Among 11 films with (010) faces that contain selenium, a crystal is sought whose electron affinity is 4.12 eV, within 0.06 eV. Each candidate is calculated in turn with LDA, using GPAW 26.7.0. Before these calculations, the structures were relaxed with PBEsol, which is not the method used here.

Values of band gap from prior calculations are available for all candidates:

```
candidate          crystal structure                     film  band gap (eV)
K3Se2Cl3O7(010)                    –   8 Å, Se at the surface            2.3
Ge2SnTe2Se(010)                   Cm                   10.4 Å            0.5
Sb4Te3Se3(010)                  C2/m                    4.1 Å            1.2
CsGaSe3(010)                  P2_1/c                    6.4 Å            1.9
Bi2Se3(010)                     Pnma                    4.1 Å            1.0
Bi3SbTe4Se2(010)                  Cm                    8.6 Å            0.4
Ga2HgSe2(010)                   C2/m                    9.3 Å            0.7
ZnBe2CdTe3Se(010)                 Cm                    4.1 Å            2.8
ZrHfSeO3(010)                      –  10 Å, Se at the surface            1.8
CsInSe3(010)                  P2_1/c                   11.8 Å            1.5
Sn2Pb3Te3Se2(010)               Imm2                   12.5 Å            0.6
```

The choice is guided by earlier results for films with (010) faces that contain selenium: in these, a larger band gap mostly accompanies a smaller electron affinity.

1. Starting with Bi3SbTe4Se2(010), the result is 4.30 eV.
2. Since the result is too high, Sn2Pb3Te3Se2(010) is chosen next for its larger band gap of 0.6 eV. The result is 3.73 eV.
3. A linear estimate places the target at a band gap of about 0.5 eV. Among the remaining candidates, Ge2SnTe2Se(010) is nearest with 0.5 eV, and its result is 4.23 eV.

Status: no match. Wanted band gap: between 0.5 eV and 0.6 eV, as inferred from the results so far and the search rule. Untried candidates in that range: none. Closest result: Ge2SnTe2Se(010), 4.23 eV.